At what biaxial strain in the (0001) plane does the volume per atom of PtSeS (P3m1) reach 20.136 Å³, within 0.010 Å³? Calculations with r2SCAN+rVV10 in VASP answer this. The available settings are -3, -1.5, 0, +1.5 and +3 %. No others can be computed.

The first run, at 0 %, gives 20.038 Å³. This is too low. With a single run the direction is unknown, so we test +3 % and get 19.880 Å³. The linear estimate from the last two runs is about −1.9 %. We take −1.5 %, the nearest available, and obtain 20.107 Å³. The step helped but fell short. Continuing to −3 % gives 20.140 Å³. The target is 20.136 Å³, and this result lies within the tolerance. We stop here.